**Search among crystals that contain arsenic for a target density**

To find which of 11 crystals that contain arsenic reaches a density of 4.1 g/cm³ within 0.1 g/cm³, we ran LDA calculations in CP2K, one candidate at a time. The table below gives the known mean atomic mass of each candidate.

```
candidate   structure  mean atomic mass (u)
In5As3P2           C2                  86.1
Al3Ga5As8          Cm                  64.3
In2SbAs          P3m1                 106.6
AlIn3As4         P3m1                  83.9
Bi4AsIO4         C2/m                 110.2
GaIn2As2P       I-4m2                  80.0
CoNiAsP          Pmm2                  55.9
Al2InAs3         P3m1                  65.6
BAs          P6_3/mmc                  42.9
Ga3InAs2P2       P3m1                  67.0
GaIn2Sb2As     Pmn2_1                 103.0
```

The choice followed earlier results for crystals that contain arsenic, in which a higher mean atomic mass was mostly accompanied by a higher density. We started with Al2InAs3, which gave 4.5 g/cm³. This was too high, so a crystal with a lower mean atomic mass came next: Al3Ga5As8, whose mean atomic mass is 64.3 u. It gave 4.8 g/cm³. The result of Al3Ga5As8 moved away from the target despite its mean atomic mass, so the rule of thumb did not hold here. We continued. Since the result was too high, we chose CoNiAsP, with a lower mean atomic mass (55.9 u). Its result was 7.5 g/cm³. CoNiAsP did not follow the rule of thumb: its result lay further from the target. The mean atomic mass was not all that mattered, so we kept going. Since the result was too high, we chose BAs, with a lower mean atomic mass (42.9 u). Its result was 4.1 g/cm³. That matched the target of 4.1 g/cm³, and no further crystals were checked.